Goal: find which of 8 crystals that contain lithium has a minimum optical phonon frequency of 215 cm⁻¹, within 4 cm⁻¹. The minimum optical phonon frequency is calculated for one candidate at a time with RPBE in SIESTA.

Earlier calculations give the mean nearest-neighbour distance of every candidate:

| candidate | structure | mean nearest-neighbour distance (Å) |
|---|---|---|
| Li5CuSO2 | P4/mmm | 2.03 |
| Li3GaIn | R3m | 2.80 |
| Li2AgSn | F-43m | 2.90 |
| Li2PbSbN | P4/mmm | 2.45 |
| Li2PdO2 | Immm | 2.01 |
| BaLiAs | P-6m2 | 2.96 |
| LiLa2Rh2 | P4/mbm | 2.96 |
| LiAu | NiAs type | 2.69 |

Earlier results for crystals that contain lithium show that those with a larger mean nearest-neighbour distance mostly have a lower minimum optical phonon frequency. This guides the choice.

Starting with Li2PbSbN: 27 cm⁻¹. To raise the result, the next crystal has a smaller mean nearest-neighbour distance: Li2PdO2, at 2.01 Å. Its calculation gives 215 cm⁻¹. That meets the target of 215 cm⁻¹: Li2PdO2 gives 215 cm⁻¹.